The elastic constant C13 of 10 crystals of space group P4/nmm is calculated one by one with r2SCAN (VASP 6.6.1) until one reaches 21.2 GPa within 3.0 GPa.

Earlier calculations give the following mean nearest-neighbour distance for the candidates.

```
candidate  mean nearest-neighbour distance (Å)
ThBrN                                     2.68
ThBiTe                                    3.27
ZrSiSe                                    2.70
KMgBi                                     3.22
BaMgSi                                    3.03
ZrAg                                      2.91
CsMgBi                                    3.30
NbSiBi                                    2.74
RbMgBi                                    3.26
KCdBi                                     3.25
```

Earlier results for crystals of space group P4/nmm show that a larger mean nearest-neighbour distance mostly goes with a lower elastic constant C13. This guides the choice of candidates here.

Began with ZrAg, which gives 95.1 GPa. Too high, so the search moves to a larger mean nearest-neighbour distance. CsMgBi, with 3.30 Å, gives 9.9 GPa. Linear estimate puts the mean nearest-neighbour distance at about 3.25 Å, so KCdBi (3.25 Å) is next. It gives 13.1 GPa. To bring the result up, KMgBi is calculated next, with a smaller mean nearest-neighbour distance of 3.22 Å. It gives 12.3 GPa. KMgBi moved the result away from the target, against the rule of thumb. Mean nearest-neighbour distance does not decide alone. Search continues. To bring the result up, BaMgSi is calculated next, with a smaller mean nearest-neighbour distance of 3.03 Å. It gives 22.9 GPa. Accepted as the crystal looked for. Total: five runs.